**Adjusting biaxial strain in the (0001) plane to reach a given density in ZrTi3N4 (R-3m)**

This search finds the biaxial strain in the (0001) plane for which ZrTi3N4 (R-3m) reaches a density of 6.047 g/cm³, with a tolerance of 0.010 g/cm³. Runs use PBEsol in VASP. The available settings are limited to -1.6, -0.8, 0, +0.8 and +1.6 %. No other values can be run.

At 0 %, the result is 6.080 g/cm³.

The current value is too high, and stretching a crystal usually lowers its density. The search therefore moves to +0.8 %. The result there is 6.020 g/cm³. Look at 0 % and +0.8 %. No other setting lies between them. The target of 6.047 g/cm³ falls between their results. But both results miss the tolerance. So the search ends with +0.8 % as the closest, at 6.020 g/cm³. Drawing a straight line between the two results gives about +0.44 %.